This search looks for the biaxial strain in the (001) plane that brings the volume per atom of ZrO2 (Pca2_1) to 11.09 Å³ within 0.02 Å³. All runs use PBEsol in VASP. The available settings were limited to -3, -2, -1 and 0 %.

The search begins at 0 %, with a result of 11.24 Å³. It is known that stretching a crystal usually gives it more volume. With the current value too high, this points to −1 %, and the result there is 11.09 Å³. Here the target of 11.09 Å³ is met within the tolerance, after two runs in total.